Finding the pressure that gives Sc2Ge2O7 (C2/m) a chosen lattice parameter b

This search uses r2SCAN in VASP to find the pressure at which Sc2Ge2O7 (C2/m) reaches a lattice parameter b of 8.632 Å within 0.020 Å. The calculations can only be run at the following settings: 0, 3, 6, 9 and 12 GPa.

A first run at 0 GPa returns 8.730 Å.

The result so far is too high. Since pressure usually shortens the lattice parameters, the next setting should lie on the side that corrects this, so we ran 3 GPa, which gave 8.640 Å. The value is within the tolerance, which completes the search after two runs.